The task is to find the biaxial strain in the (001) plane at which the volume per atom of SrIr2 (cubic Laves) reaches 19.795 Å³, within 0.030 Å³. This is answered by calculations with PW91 in SIESTA. Runs are possible at -1, 0, +1 and +2 %, and at no intermediate or other setting.

The first run, at 0 %, gives 19.461 Å³. With the value too low, the choice of the next setting follows from physics: stretching a crystal usually gives it more volume. The run at +2 % gives 19.809 Å³. The result agrees with the target of 19.795 Å³ within the tolerance, so the search is complete after two runs. An interpolation between the runs places the exact value of 19.795 Å³ at about +1.92 %.